**Zn8SeS7 (P3m1): strain along [0001] under uniaxial stress required for a specified minimum direct gap**

The minimum direct gap of Zn8SeS7 (P3m1) depends on the strain along [0001] under uniaxial stress, and LDA runs in VASP are used to find where it reaches 1.444 eV, within 0.010 eV. The workflow accepts 0, +1, +2 and +3 % as settings and no others.

Starting at 0 %, the run returns 1.590 eV. With the first run at an end of the range and its value too high, only one direction is left to explore. The workflow continues with +1 %: 1.523 eV. From the last two runs, a linear estimate places the target at about +2.2 %. At +2 %, the nearest setting available, the result is 1.444 eV. That lies within the tolerance, which ends the search.